Target: in-plane stress of 24.4 GPa for C (P6_3/mmc), within 3.0 GPa. Setting to vary: biaxial strain in the (0001) plane. Calculations with rSCAN in GPAW 26.7.0. We can compute at -2, -1, +1 and +2 % and at no other settings.

Initial setting -2 %. Got -29.9 GPa. +1 % is next, because more stretching needs more tensile stress and the value so far is too low. It gives 13.0 GPa. A line through the last two points hits the target near +1.8 %. Closest option is +2 %. Got 24.8 GPa. That is within the tolerance. We stop here.